Calculations with rev-vdW-DF2 in CP2K determine the biaxial strain in the (001) plane at which the Fermi velocity of LuZn (CsCl type) comes to 3.797 ×10⁵ m/s, within 0.020 ×10⁵ m/s. Runs can be performed at -2.4, -1.6, -0.8 and 0 % and at no other setting.

The search begins at 0 %, giving 4.015 ×10⁵ m/s. Since the first run, at an extreme setting, came out too high, only the settings on one side remain. Setting −0.8 % follows and gives 3.908 ×10⁵ m/s. A straight line through the last two runs reaches the target at about −1.63 %. The nearest available setting, −1.6 %, gives 3.794 ×10⁵ m/s. With 3.794 ×10⁵ m/s at −1.6 %, the target is reached after three runs.